Setting the volume per atom of AlInAsP (Pmm2) through adjustment of the pressure

For AlInAsP (Pmm2), the pressure is sought at which the volume per atom equals 24.67 Å³ within 0.03 Å³. The search uses PBE as implemented in VASP. Only the settings 0, 0.5, 1 and 1.5 GPa are available for these runs.

Run one is made at 0 GPa and gives 24.84 Å³.

It is known that pressure lowers the volume per atom. With the present value too high, the search therefore moves to 1 GPa, which returns 24.46 Å³.

A straight line through the last two runs reaches the target at about 0.45 GPa. The nearest available setting is 0.5 GPa, which gives 24.65 Å³.

The result is within tolerance, which concludes the search.